Selecting crystals of three elements by their minimum direct gap: a worked example

Among 12 crystals of three elements, we look for a minimum direct gap of 6.538 eV with a tolerance of 0.300 eV. The minimum direct gap of each candidate is calculated with DD-r2SCANH in VASP, one at a time. All structures had first been relaxed with PBEsol. The properties were then calculated with another method. The following table shows each candidate with its known mean atomic mass.

```
candidate	structure	mean atomic mass (u)
SrMg2O3	Immm	31
Al2AsP	Pmn2_1	40
Li3NbO4	I-42m	22
Ga3SbP2	Imm2	65
KMnSb	P4/nmm	72
NaTaO3	cubic perovskite	50
ZnCd3Te4	P-43m	114
CsMnSb	P4/nmm	103
NaTaO2	P6_3/mmc	59
ScNbF8	Amm2	29
NbAlF8	Amm2	27
LiHS	Pmc2_1	13
```

The choice is guided by earlier results for crystals of three elements. In these, the crystals with a higher mean atomic mass mostly have a smaller minimum direct gap. The first calculation is for NbAlF8 and gives 9.940 eV. The value exceeds the target, so a crystal with a higher mean atomic mass comes next. For NaTaO2, with 59 u, the result is 2.712 eV. Linear estimate: a mean atomic mass of about 42 u. Nearest candidate left: Al2AsP, with 40 u. Result: 2.536 eV. Against the expected tendency, Al2AsP moved the result away from the target. The mean atomic mass alone does not determine the outcome. The search goes on. To raise the result, we choose a lower mean atomic mass. The candidate ScNbF8 (29 u) gives 8.366 eV. Linear estimate from the last two results: mean atomic mass about 32 u. The nearest remaining candidate, SrMg2O3 at 31 u, gives 6.401 eV. This result is within the tolerance, so this is the crystal being sought.